This search goes through 12 crystals that contain tungsten to find a minimum direct gap of 0.973 eV within 0.040 eV. The calculations use LDA in GPAW 26.7.0, one candidate at a time.

The volume per atom of each candidate is known from earlier calculations. The values are listed below.

```
candidate,structure,volume per atom (Å³)
WMoTeSe3,P3m1,20.40
WSeS,P6_3mc,18.22
WO3,ReO3 type,13.33
W3MoS8,P-6m2,17.04
ZrWO5,I4mm,18.78
WSe2,P6_3/mmc,19.47
WMoTe2S2,Cm,21.01
Ba2ZnWO6,Fm-3m,12.81
W2TeSe2S,P3m1,19.77
W2Te3Se,P3m1,22.68
WS2,R3m,17.07
TiWO5,I4mm,16.83
```

Among crystals that contain tungsten, a larger volume per atom mostly goes with a smaller minimum direct gap. This is known from earlier results. We use it to choose the next candidate. The first candidate is WS2, with a minimum direct gap of 1.980 eV. This result is too high, so the next candidate should have a larger volume per atom. It is WMoTe2S2, with a volume per atom of 21.01 Å³, and gives 1.169 eV. A linear estimate gives a volume per atom of about 21.96 Å³. Among the remaining candidates, W2Te3Se comes closest at 22.68 Å³. It gives 1.004 eV. This value is within the tolerance. The search ends with this crystal, after three runs.